The density of NbN (NiAs type) should come to 8.066 g/cm³, within 0.009 g/cm³. The question is which strain along [11-20] under uniaxial stress achieves this, and optPBE-vdW calculations in VASP settle it. The calculations could be run only at -1.5, 0, +1.5 and +3 %.

We start at 0 %. The result is 8.196 g/cm³. The value stands too high at this point. Because stretching a crystal usually lowers its density, the right move is clear. The search goes to +1.5 %. There it finds 8.134 g/cm³. The last two runs define a straight line. It hits the target at roughly +3.1 %. At +3 %, the nearest setting, the value is 8.071 g/cm³. It lies within the tolerance of the target. No further run is needed.